Finding the right strain along [0001] under uniaxial stress for a chosen band gap in Y2Te2O (P-6m2)

The goal is a band gap of 0.423 eV for Y2Te2O (P-6m2), give or take 0.010 eV. The question is what strain along [0001] under uniaxial stress gets there. We use AM05 calculations in VASP to find out. Runs were possible at a fixed set of settings only. These were -2, -1, 0, +1 and +2 %.

The first run is at +2 %. It gives 0.316 eV. The search began at an extreme setting. The result came out too low. Only settings on one side can raise it, so +1 % is next. The new value is 0.366 eV.

Draw a straight line through the last two points. It reaches the target near -0.1 %. At 0 %, the nearest option, the result is 0.419 eV. The target is reached at 0 %, where the result is 0.419 eV.